Which of 13 crystals that contain indium has a minimum direct gap of 0.26 eV, to within 0.06 eV? The minimum direct gap is calculated with PBEsol+D3 in SIESTA, one candidate at a time. It should be borne in mind that the atomic positions and cell shapes come from a prior relaxation with r2SCAN. For every candidate the mean atomic mass is known beforehand, as listed here.

| candidate | structure | mean atomic mass (u) |
|---|---|---|
| Al2InN3 | Cmc2_1 | 35 |
| MgGaInO4 | R3m | 39 |
| Ga3InN4 | R3m | 48 |
| Ba3In2O6 | I4/mmm | 67 |
| Ga5InP6 | P3m1 | 54 |
| Ga2In2GeO8 | C2/m | 44 |
| Al2In3Sb5 | I-4m2 | 101 |
| Ga5InN6 | P3m1 | 46 |
| Ga2InN3 | R3 | 49 |
| Al2In3P5 | I-4m2 | 55 |
| RbKLiInCl6 | F-43m | 46 |
| RbKInAgCl6 | F-43m | 56 |
| InGaZnO4 | R3m | 45 |

We are guided by earlier results for crystals that contain indium: within this group, a higher mean atomic mass mostly goes with a smaller minimum direct gap.

1. We begin with Ga5InP6, and its minimum direct gap is found to be 0.88 eV.
2. Since the value is too high, we choose Ba3In2O6, with a higher mean atomic mass of 67 u, and obtain 1.40 eV.
3. The value for Ba3In2O6 lies further from the target than before. The mean atomic mass is evidently not all that counts, and we proceed. To bring the value down, we move to Al2In3Sb5, whose mean atomic mass of 101 u is higher. Its result is 0.24 eV.

This is the crystal we were looking for, so the search ends here.